Finding a wanted Debye temperature among crystals of space group P4/mmm

Target: a Debye temperature of 262 K, within 10 K. The candidates are 11 crystals of space group P4/mmm. Their Debye temperature is calculated one by one with SevenNet-l3i5 in SevenNet 0.13.0. The table below shows the volume per atom for each candidate. These values come from earlier calculations.

| candidate | volume per atom (Å³) |
|---|---|
| CaSnPb2 | 29.7 |
| Ta2MnFe | 14.1 |
| Ca2ZrHfO6 | 14.1 |
| TaNb4Mo5 | 17.0 |
| Sr2CaTa3O9 | 13.3 |
| Mg2ZnCdSe4 | 21.4 |
| Ca2TiRuO6 | 11.9 |
| Ba3ZrSn2O9 | 14.9 |
| Ba3ZrNb2O9 | 14.7 |
| RbLaSn2S6 | 25.5 |
| CaTaNO2 | 13.1 |

Among crystals of space group P4/mmm, a larger volume per atom mostly goes with a lower Debye temperature. Earlier results show this. The choice of candidate follows from it.

The first candidate is Ba3ZrNb2O9. Its Debye temperature comes out at 474 K.

Too high. The next pick is RbLaSn2S6, whose volume per atom is larger, at 25.5 Å³. The result is 262 K.

It matches the target of 262 K. The search stops after two runs.